To find the biaxial strain in the (001) plane at which SnSiO4 (P2_1/c) has an in-plane stress of 4.71 GPa within 1.00 GPa, runs at several settings are calculated with r2SCAN in VASP. Calculations are available only at -2.4, -1.2, +1.2 and +2.4 %.

The first run, at −2.4 %, gives −11.88 GPa.

So far the value is too low. It is known that more stretching needs more tensile stress, and this points to −1.2 % as the next setting. The calculation there gives −5.61 GPa.

On a straight line through the last two runs, the target falls at roughly +0.8 %. The next run is therefore at +1.2 %, which gives 4.92 GPa.

Since the value is now within the tolerance, no further runs are needed. The search took three runs in all.